Search over share of S replaced by Se for a chosen lattice parameter a of HgS (zinc blende)

I search for the share of S replaced by Se that gives HgS (zinc blende) a lattice parameter a of 5.88 Å (tolerance 0.01 Å), calculating with Stillinger-Weber in LAMMPS. I can only run the calculations at 0, 25, 50, 75 and 100 %.

The first setting I try is 100 %. Result: 6.08 Å. With the first run at an end of the range and its value too high, only settings on one side remain. I tried 50 % and got 5.97 Å. Taking the last two points as a straight line puts the target at roughly 9 %, so I go to 0 %, the nearest setting. It gives 5.86 Å. The target is bracketed by 0 % and 50 %. Next run at 25 %: 5.91 Å. I end the search without a match. 5.88 Å lies between the results for 0 % and 25 %, which are neighbours, yet both miss by more than the tolerance. 0 % comes nearest with 5.86 Å. Interpolating linearly between them, I would expect 5.88 Å at about 10 %.